## Determination of the biaxial strain in the (001) plane at which AlGa3As2N2 (Cmm2) attains a specified strain normal to the plane

The task is to find the biaxial strain in the (001) plane at which AlGa3As2N2 (Cmm2) has a strain normal to the plane of 0.593 %, to within 0.100 %. The answer is sought through PBEsol calculations in VASP. Calculations are available at the following settings only: -1, -0.5, +0.5 and +1 %.

The initial run is made at −1 % and gives 1.197 %. The search has so far produced a value that is too high. Because a crystal that is stretched in a plane usually gets thinner across it, it proceeds to +0.5 %, where the result is −0.631 %. A straight line through the last two runs reaches the target at about −0.50 %. The nearest available setting, −0.5 %, gives 0.601 %. The result meets the target within the tolerance, and the search stops here, after three runs.

Table of runs, in order of execution:

\begin{tabular}{lr}
\hline
strain (\%) & normal strain (\%) \\
\hline
-1 & 1.197 \\
0.5 & -0.631 \\
-0.5 & 0.601 \\
\hline
\end{tabular}